The aim is to find, among 9 crystals of four elements, one with a mean nearest-neighbour distance of 2.696 Å, within 0.030 Å. We calculate the mean nearest-neighbour distance for one candidate at a time with PET-OMat-S in UPET. The candidates and their known values of mean atomic mass are listed below.

```
candidate,structure,mean atomic mass (u)
LiAg3Pt2H4,C2,72
Cr2Mo2CN3,P3m1,44
MnFe2Co7Pt2,Pmm2,81
ZrVMoN3,Imm2,47
InNiAgPd,P3m1,97
InCuAuSb,P3m1,124
NiPdRuSi6,P3m1,48
Ga3In2As4P,R3m,77
AlIn4As2N3,R3m,68
```

Since earlier results for crystals of four elements show a higher mean atomic mass mostly going with a larger mean nearest-neighbour distance, the search follows that pattern when choosing candidates.

The first candidate is NiPdRuSi6, with a mean nearest-neighbour distance of 2.396 Å. Too low. We move to a higher mean atomic mass and try LiAg3Pt2H4 (72 u), which gives 1.832 Å. LiAg3Pt2H4 didn't behave as the rule of thumb suggests, and the result drifted from the target. Other factors besides the mean atomic mass matter here, and we keep going. Since that is too low, we pick InCuAuSb, whose mean atomic mass is higher at 124 u. Its result is 2.712 Å. This crystal is the one we were after, and the search ends.